We seek the biaxial strain in the (010) plane at which ZrHfO4 (P2_1) has a volume per atom of 11.759 Å³, to within 0.020 Å³, and we use PBEsol in VASP to find it. The calculations cover only the settings 0, +1.2, +2.4 and +3.6 %.

At +1.2 %, the starting point, the calculation yields 11.618 Å³. So far the value is too low. Given that stretching a crystal usually gives it more volume, the search turns to +3.6 %, where the calculation yields 11.932 Å³. From a linear estimate through the last two points, the target lies at about +2.3 %. At +2.4 %, the closest available setting, the calculation gives 11.772 Å³. The value falls within the tolerance, which concludes the search.

The table that follows records each of these runs, arranged in the order in which they took place.

```
strain (%),volume per atom (Å³)
1.2,11.618
3.6,11.932
2.4,11.772
```